Using GPAW 26.7.0 with LDA, I determine at which biaxial strain in the (0001) plane the band gap of Zr3SeS5 (R3) is 0.802 eV, to within 0.005 eV. Before these calculations, I had relaxed the crystal structures with HSE06+D3. The protocol allows runs at -1, -0.5, 0, +0.5 and +1 % and at no other settings.

The first run, at 0 %, gives 0.790 eV. The result falls short of the target. To see which way to move, I make a second run at +1 %, which gives 0.830 eV. From a straight line through the last two results, I expect the target near +0.30 %. At +0.5 %, the nearest setting I can use, the result is 0.803 eV. This is within the tolerance, so I stop here.